## Finding the biaxial strain in the (0001) plane that gives In6SbAs2P3 (P31m) a chosen in-plane stress

At which biaxial strain in the (0001) plane does the in-plane stress of In6SbAs2P3 (P31m) reach -1.12 GPa, within 0.20 GPa? This section answers the question with PET-MAD-S 1.6 calculations in UPET. The runs can only be made at the following settings: -2, -1, +1 and +2 %.

The search begins with a run at -2 %, which gives -2.54 GPa. We know that more stretching needs more tensile stress. With the current value too low, this points to +1 % as the next setting, which gives 1.15 GPa. A straight line through the last two runs reaches the target at about -0.8 %. The nearest available setting is -1 %, which gives -1.23 GPa. This meets the tolerance, and the search finishes.